One candidate at a time, the surface energy of 8 films that contain tin is calculated with LDA in CP2K until one comes to 1.193 J/m², within 0.040 J/m². Previously calculated mean nearest-neighbour distance for each candidate:

| candidate | crystal structure | film | mean nearest-neighbour distance (Å) |
|---|---|---|---|
| SnSe(110) | rock salt | 10.5 Å | 2.834 |
| TiSnS4(110) | Imma | 5.0 Å | 2.325 |
| CuAg2Sn(100) | Pmn2_1 | 6.9 Å | 2.756 |
| Ge2SnTe2Se(11-20) | P3m1 | 8.4 Å | 2.699 |
| Ge2SnN4(010) | P2_1/m | 6.4 Å | 1.791 |
| NiSn(010) | Pnma | 9.5 Å | 2.474 |
| Si2Ge2SnC(010) | Imm2 | 5.8 Å | 2.203 |
| Cu2AgSn(11-20) | P-6m2 | 4.1 Å | 2.466 |

For films that contain tin, previous results link a larger mean nearest-neighbour distance to a lower surface energy in most cases, which informs the next choice.

Run 1 is Ge2SnN4(010). Its surface energy is 2.032 J/m². To bring the value down, Si2Ge2SnC(010) is taken next, with a larger mean nearest-neighbour distance of 2.203 Å. It gives 1.209 J/m². This is the crystal sought, and the search ends.